Picking one of the crystals of three elements to match a band gap

Question: which of 9 crystals of three elements has a band gap of 2.421 eV, within 0.080 eV? Band gap was calculated one candidate at a time with PBE+D3 in PySCF 2.15.1. Before these calculations, all crystal structures were relaxed with r2SCAN. Candidates with their known mean atomic mass:

```
candidate,structure,mean atomic mass (u)
ZnCd3Se4,P2_1,90
K2SnCl6,P2_1/c,46
Al2SbP,R3m,52
Al3Sb2As,Imm2,67
ZnCd3Se4,Pmc2_1,90
K2SnCl6,Fm-3m,46
K2SnCl6,P4/mnc,46
ZnCd3Se4,Pc,90
ZnCd3Se4,Pm,90
```

For crystals of three elements, previous results show a trend: higher mean atomic mass, mostly smaller band gap. The choice of candidates follows it.

1. Starting with Al2SbP, the band gap comes out as 0.378 eV.
2. That is below target. Next is K2SnCl6 (Fm-3m), with a lower mean atomic mass of 46 u. Result: 2.367 eV.

This crystal meets the target within the tolerance. Total: two runs.